The question is at which strain along [11-20] under uniaxial stress the density of Ga3NO3 (R-3m) reaches 5.96 g/cm³, within 0.01 g/cm³. Calculations with PBE in VASP answer it. Runs could be performed at -1, 0, +1 and +2 % and at no other settings.

A first calculation at 0 % gives 6.01 g/cm³.

The result is too high, and because stretching a crystal usually lowers its density, the search moves to +1 %, where the value is 5.98 g/cm³.

Drawn through the last two runs, a straight line meets the target at about +1.7 %. The next run is at +2 %, the nearest setting, and gives 5.96 g/cm³.

With this value inside the tolerance, no further runs are needed.